At which biaxial strain in the (001) plane does the density of NbVO5 (Cm) reach 4.087 g/cm³, within 0.007 g/cm³? We answer this with PBEsol calculations in SIESTA 5.4.2. We can only run the calculation at the following settings: -1.6, -0.8, 0, +0.8 and +1.6 %.

We begin with 0 %, which gives 4.103 g/cm³.

The value so far is too high. Since stretching a crystal usually lowers its density, the next run uses +0.8 %, which gives 4.067 g/cm³.

No available setting meets the target. The neighbouring settings 0 % and +0.8 % bracket 4.087 g/cm³, yet neither result is within the tolerance. We keep 0 % as the closest, with 4.103 g/cm³, and note that a straight line between the two results crosses 4.087 g/cm³ at about +0.36 %.